Using GPAW 26.7.0 with LDA, we determine the thickness of a film with (10-10) faces at which the ionisation energy of AlP (wurtzite) comes to 5.826 eV, allowing a tolerance of 0.004 eV. Runs are limited to 6.7, 10, 13.4 and 16.7 Å, and no intermediate settings are available.

We begin at 6.7 Å, which gives 5.904 eV. A value that is too high at the outermost setting leaves only one direction for the search. The next run therefore used 13.4 Å, and the value obtained was 5.824 eV. The target value is thus reached within the tolerance, and the search ends at this point.